### How the share of Cl replaced by Br controls the volume per atom of NaCl (rock salt)

We want to know the share of Cl replaced by Br for which the volume per atom of NaCl (rock salt) comes to 27.3 Å³ within 0.2 Å³. Calculations with PBE, carried out in VASP 6.6.1, will tell us. Keep in mind that runs are available only at 0, 25, 50, 75 and 100 %, so the answer has to be one of these values.

Our first run is at 50 %, and it comes out at 25.2 Å³. That is below the target, but one point is not enough to know in which direction to move. A second run at 0 % gives 22.9 Å³. A straight line through the last two runs reaches the target at about 96 %. The nearest available setting is 100 %, and it gives 27.3 Å³. This result is within the tolerance, which completes the search.